In this section I look among 8 crystals that contain gallium for one whose band gap is 0.589 eV, to within 0.060 eV. Each candidate was calculated in turn with PBEsol, using GPAW. I did not relax the structures with the method used for the properties but beforehand, with PBE. To guide the search, I use the mean atomic mass, which is known for all candidates and given below.

```
candidate	structure	mean atomic mass (u)
AlGa2InSb4	Pm	96.04
Al3Ga2Sb5	Cm	82.92
Ga3Ni2	P-3m1	65.31
Zn3Al2GaIn3O12	Cm	40.77
GaInSbAs	R3m	95.31
Ba3GaPO7	P6_3mc	52.06
GaInAg2Se4	I-4	89.52
AlGaIn2O6	Cm	42.23
```

Among crystals that contain gallium, a higher mean atomic mass has mostly gone together with a smaller band gap in earlier results, and I let this guide my choice.

I began with AlGa2InSb4, for which the band gap comes out as 0.000 eV. Since the value falls short of the target, the next candidate should have a lower mean atomic mass. I chose Al3Ga2Sb5 (82.92 u) and obtained 0.560 eV. With 0.560 eV, Al3Ga2Sb5 lies within the tolerance of the target, and the search ends after two runs.